## Selecting a crystal by reflectance at 589 nm from crystals of two elements

Which of 11 crystals of two elements has a reflectance at 589 nm of 14.79 %, within 2.00 %? We calculate the reflectance at 589 nm for one candidate at a time with r2SCAN in VASP 6.6.1.

Earlier calculations give the minimum direct gap of each candidate, as listed below.

```
candidate  structure  minimum direct gap (eV)
In2O3           R-3c                    1.815
GeO2            Pbca                    2.826
PbTe       NiAs type                    0.481
SiO2          P3_221                    6.877
ZnS           P6_3mc                    2.757
In3Fe       P4_2/mnm                    0.590
TeO2        P4_12_12                    3.486
GaAs        wurtzite                    0.944
PbSe2           Pbcn                    0.482
BeS         P4_2/mnm                    4.391
LiO         P4_2/mnm                    4.137
```

The choice follows a trend in earlier results for crystals of two elements: where the minimum direct gap is larger, the reflectance at 589 nm is mostly lower.

First, we calculate LiO and obtain 5.61 %. To bring the result up toward the target, we choose a smaller minimum direct gap: GeO2 with 2.826 eV, giving 10.95 %. We next calculate In2O3, whose minimum direct gap of 1.815 eV lies nearest to the estimate of about 1.883 eV from a straight line through the last two results. It gives 14.61 %. That identifies the crystal in question, which ends the search after three runs.